The question is which of 13 crystals that contain antimony has a volume per atom of 25.0 Å³, within 0.8 Å³. The volume per atom is calculated with PBE in VASP, one candidate at a time. The table gives the known mean atomic mass of every candidate.

<table>
<tr><th>candidate</th><th>structure</th><th>mean atomic mass (u)</th></tr>
<tr><td>Be2BiSb3</td><td>P-3m1</td><td>98.7</td></tr>
<tr><td>GaSb5P</td><td>P4/mmm</td><td>101.4</td></tr>
<tr><td>SiSb2</td><td>P4_2/nmc</td><td>90.5</td></tr>
<tr><td>LaSb</td><td>zinc blende</td><td>130.3</td></tr>
<tr><td>SiSbS3</td><td>cubic perovskite</td><td>49.2</td></tr>
<tr><td>Ge4Sb2O</td><td>I4/mmm</td><td>78.6</td></tr>
<tr><td>Sb2P3H</td><td>P6/mmm</td><td>56.2</td></tr>
<tr><td>Ag3Sb2</td><td>R-3m</td><td>113.4</td></tr>
<tr><td>AuSbAs4</td><td>P6/mmm</td><td>103.1</td></tr>
<tr><td>HfAu3Sb2</td><td>P6/mmm</td><td>168.8</td></tr>
<tr><td>LiSb7</td><td>Fm-3m</td><td>107.4</td></tr>
<tr><td>Sb2Te2O3</td><td>P-6m2</td><td>78.1</td></tr>
<tr><td>BeSb</td><td>P4/mmm</td><td>65.4</td></tr>
</table>

The choice is guided by earlier results for crystals that contain antimony: in these, a higher mean atomic mass mostly comes with a larger volume per atom. SiSbS3 comes first and gives 19.1 Å³. With the result below the target, the search moves to a higher mean atomic mass and takes BeSb (65.4 u), which gives 20.2 Å³. A straight line through the last two results puts the target at a mean atomic mass of about 136.1 u. Of the remaining candidates, LaSb comes nearest with 130.3 u and gives 48.1 Å³. The last two results, taken along a straight line, suggest a mean atomic mass of roughly 76.6 u. Among the candidates left, Sb2Te2O3 with 78.1 u is the closest match and gives 24.9 Å³. This is the crystal sought, and the search ends.